## Films with (10-10) faces: screening by ionisation energy

Target: an ionisation energy of 5.1 eV ± 0.1 eV, sought among 12 films with (10-10) faces. Each candidate is a separate PBE calculation in Quantum ESPRESSO 7.5.

Previous calculations supply the band gap of each candidate, shown in the table that follows.

```
candidate,crystal structure,film,band gap (eV)
ZnS(10-10),–,"13 Å, S at the surface",2.191
Al3In3Sb2AsP3(10-10),P31m,6.3 Å,0.581
C(10-10),P6_3/mmc,"13.1 Å, H-capped",1.979
CsCdBr3(10-10),P6_3/mmc,13.7 Å,3.041
LuF3(10-10),P-3m1,13.4 Å,7.010
CdS(10-10),P6_3mc,3.6 Å,1.813
CdSe(10-10),–,"8 Å, Se at the surface",1.316
Al5GaN6(10-10),P31m,14.1 Å,2.896
Zn3Se2O(10-10),–,"10 Å, O at the surface",0.919
Al3Ga3Sb3As2P(10-10),P31m,18.8 Å,0.499
MgS(10-10),P6_3mc,10.5 Å,0.346
Si5PbC6(10-10),P31m,9.6 Å,1.515
```

Earlier results for films with (10-10) faces show that those with a larger band gap mostly have a higher ionisation energy, and this guided the choice of candidates.

1. Al3Ga3Sb3As2P(10-10) is calculated first and gives 4.5 eV.
2. The value is below the target, so CdSe(10-10) is chosen for its larger band gap of 1.316 eV. Its result is 5.7 eV.
3. Taking the last two results as points on a straight line places the target at a band gap near 0.907 eV. With 0.919 eV, Zn3Se2O(10-10) is the nearest remaining candidate. It gives 5.5 eV.
4. Too high. Moving to a smaller band gap, the search takes Al3In3Sb2AsP3(10-10), at 0.581 eV, which returns 5.1 eV.

The search ends with this crystal, whose result is within the tolerance.